Which of 16 crystals that contain zinc has a density of 4.652 g/cm³, to within 0.100 g/cm³? The density is calculated for one candidate at a time, with MACE-MPA-0 in MACE 0.3.16. Each candidate is listed below together with its mean atomic mass, which is known in advance.

| candidate | mean atomic mass (u) |
|---|---|
| ZnCdO2 (Pmn2_1) | 52.4 |
| SrZnTeSe (R3m) | 89.9 |
| MgZn3O4 (R3m) | 35.6 |
| ZnCdW2O8 (P2) | 56.1 |
| MgTi4ZnS8 (F-43m) | 38.4 |
| Mg2ZnO3 (Cmc2_1) | 27.0 |
| CaZnCu4 (P-6m2) | 59.9 |
| ZnCd5Se4S2 (R3) | 84.0 |
| Zn2Al3GaO8 (Cm) | 29.2 |
| ZnSnO2 (R-3m) | 54.0 |
| Mg2ZnCd3Te2Se4 (Cm) | 85.2 |
| Mg4ZnCdO6 (P1) | 30.9 |
| ZnCdSeO (I2_12_12_1) | 68.2 |
| MgZn4O5 (P6_3mc) | 36.6 |
| MgZn8CdO10 (P3m1) | 41.0 |
| Zn2SnO3 (P3m1) | 49.6 |

For crystals that contain zinc, previous calculations suggest that the mean atomic mass and the density tend to rise together. We choose the next candidate on that basis.

For Zn2SnO3, the first candidate, the calculated density is 5.728 g/cm³. To bring the value down, we pick a crystal with a lower mean atomic mass: Zn2Al3GaO8, at 29.2 u. This gives 4.681 g/cm³. This is the crystal we were looking for, so the search stops here.